## Finding the share of Sn replaced by Ge that gives ZnSn3O4 (Pmm2) a target band gap

Which share of Sn replaced by Ge brings the band gap of ZnSn3O4 (Pmm2) to 1.33 eV, within 0.02 eV? Calculations with mBJ in VASP can answer this. Structural relaxation was carried out separately, with rVV10, prior to these calculations. Runs are possible at 0, 33.3, 66.7 and 100 % and at no other settings.

At 100 %, the calculation gives 1.94 eV. Since the starting point was an extreme setting and the result was too high, the search can only move in one direction. The next candidate is 33.3 %, and it yields 1.40 eV. Going further in the same direction, at 0 %, the result was 1.34 eV. That is close enough to the target of 1.33 eV, and the search concludes after three runs.